Goal: find the pressure that gives Ba2CuTeSe6 (I4/m) a lattice parameter c of 12.3892 Å, to within 0.0100 Å. Each run is an r2SCAN calculation in VASP 6.6.1. The search is limited to 0, 0.5, 1 and 1.5 GPa. Runs at other settings are not possible.

At 0 GPa, the first run gives 12.6140 Å. So far the result is too high. We know that pressure usually shortens the lattice parameters. This points to 0.5 GPa, which gives 12.5315 Å. A straight line through the last two points gives about 1.36 GPa. The nearest available setting is 1.5 GPa. It yields 12.3870 Å. The value is close enough. The search ends after three runs.